Among 9 crystals that contain oxygen, the aim is a band gap of 5.1 eV within 0.2 eV. Candidates are calculated one after another with HSE06@PBE in GPAW. With r2SCAN, the crystal structures had been relaxed prior to the calculations reported here.

Already available for all candidates is the mean atomic mass, listed here.

| candidate | structure | mean atomic mass (u) |
|---|---|---|
| HfSnO4 | P-42_1m | 60.2 |
| MgZn3Cd2O6 | P1 | 45.1 |
| BaSrPb2O6 | Pmma | 73.5 |
| SiGeO4 | Pc | 27.5 |
| MgGeO2 | R-3m | 32.2 |
| BaSr2Zr3O9 | P4/mmm | 48.7 |
| CO2 | P3_221 | 14.7 |
| LuGaO3 | C2/m | 58.5 |
| AlPO4 | P2_1 | 20.3 |

In earlier results for crystals that contain oxygen, those with a higher mean atomic mass were mostly the ones with a smaller band gap. This is used to pick the next candidate. First comes HfSnO4, whose band gap comes out as 4.4 eV. For LuGaO3, chosen for its lower mean atomic mass of 58.5 u after a result that was too low, the calculation gives 5.1 eV. Since the result falls within the tolerance of the target, this crystal is the answer and the search ends.